The target is a minimum direct gap of 5.736 eV for CaClF (P4/nmm), with a tolerance of 0.005 eV. The setting varied is biaxial strain in the (100) plane, and each point is calculated with AM05 in SIESTA. Runs are restricted to 0, +1.2, +2.4 and +3.6 %, with no intermediate settings possible.

Starting from 0 % gives 5.768 eV. Since the first run, at the extreme setting, came out too high, the search can only move in one direction. +1.2 % comes next and gives 5.739 eV. With the result this close to 5.736 eV, within the tolerance, no further runs are needed. The search took two runs.